## Finding the biaxial strain in the (0001) plane that gives SiO2 (P3_221) a wanted in-plane stress

At which biaxial strain in the (0001) plane does the in-plane stress of SiO2 (P3_221) reach 0.885 GPa, within 0.200 GPa? To answer this, calculations with PBE in VASP are run at several settings. The settings available for the runs are limited to -2.4, -1.2, +1.2 and +2.4 %.

We begin at +2.4 %, where the calculation yields 1.673 GPa. The result up to this point is too high. It is known that more stretching needs more tensile stress, so the setting has to be shifted accordingly, and with −1.2 % the calculation gives −0.950 GPa.

The linear estimate based on the two most recent runs is about +1.3 %. Since +1.2 % is the nearest setting available, we calculate there and find 0.951 GPa. This lies within the tolerance of the target, so the search ends here.